Let us ask at what pressure the lattice parameter a of Zn2SeS (P3m1) equals 3.880 Å, allowing a tolerance of 0.003 Å. The answer comes from calculations with PET-OMat-S+D3(BJ), made in UPET. For this question the available settings are 0, 1, 2 and 3 GPa, and the answer must be drawn from among them.

We begin at 0 GPa and obtain 3.899 Å.

It helps here to recall that pressure usually shortens the lattice parameters. The value obtained so far is too high, so the next run uses 1 GPa, on the side this indicates, and yields 3.880 Å.

The target of 3.880 Å is thus met within the tolerance, and the search ends.